Selection of a crystal with a chosen volume per atom from crystals that contain hafnium

This search runs through 13 crystals that contain hafnium to find a volume per atom of 10.75 Å³, allowing 0.60 Å³. Calculations with PBE in VASP are done for one crystal at a time. For all candidates, the mean atomic mass is known in advance. The values are as follows.

```
candidate  structure  mean atomic mass (u)
HfAs4         P4/mmm                  95.6
HfTeSe5        P-6m2                 100.1
HfSi       rock salt                 103.3
Hf3Si2N        P-6m2                 100.9
NaHf2         I4/mmm                 126.7
HfTi2B6        Fm-3m                  37.7
HfPb2Sb3      P6/mmm                 159.7
HfO2        P2_12_12                  70.2
HfH8          I4/mmm                  20.7
Hf3Be       P6_3/mmc                 136.1
HfH3          P6/mmm                  45.4
Hf3Cd          Fm-3m                 162.0
Hf5F          P6/mmm                 151.9
```

Previous results for crystals that contain hafnium relate the two properties. Those with a higher mean atomic mass mostly have a larger volume per atom, and this directs the choice.

The first candidate is Hf3Be. Its volume per atom comes out as 18.93 Å³. This is too high, so a crystal with a lower mean atomic mass is next: HfO2, with 70.2 u. It gives 10.97 Å³. This crystal fulfils the condition. The search ends after two runs.